**Biaxial strain in the (10-10) plane needed for a given mean nearest-neighbour distance of Zr3CN (R3c)**

The question is at which biaxial strain in the (10-10) plane the mean nearest-neighbour distance of Zr3CN (R3c) reaches 2.296 Å, within 0.001 Å. Calculations with PBE in Quantum ESPRESSO 7.5 answer it. Runs are available only at -1, 0, +1 and +2 %.

The first run, at 0 %, gives 2.284 Å. So far the result is too low. Because stretching a crystal usually moves its atoms apart, the search moved to +1 %. That run gave 2.291 Å.

A straight line through the last two runs reaches the target at about +1.7 %. The nearest available setting is +2 %. It gives 2.296 Å. This value lies close enough to the target of 2.296 Å. The search is complete.